Search over strain along [001] under uniaxial stress for a target transverse strain of WMoTe4 (C2/m)

Using rev-vdW-DF2 in VASP 6.6.1, I searched for the strain along [001] under uniaxial stress at which WMoTe4 (C2/m) has a transverse strain of -0.26 %, within 0.03 %. Calculations are possible at -1.6, -0.8, +0.8 and +1.6 % only, and at no other setting.

At -0.8 %, the first run gives 0.16 %. So far the value is too high. Since a crystal that is stretched in one direction usually shrinks across it, I moved to +0.8 %, which gives -0.17 %. Taking the last two runs and joining them by a straight line gives about +1.24 % for the target. Running +1.6 %, the closest available, gives -0.32 %. I stopped without a setting that matches. The target, -0.26 %, falls between the results at +0.8 % and +1.6 %, which are adjacent, and neither is close enough. The nearest result belongs to +1.6 % and is -0.32 %. Joining the two results by a straight line, I estimate that -0.26 % would be reached at about +1.28 %.

The runs described above are listed below in chronological order.

```
strain (%)  transverse strain (%)
-0.8                         0.16
0.8                         -0.17
1.6                         -0.32
```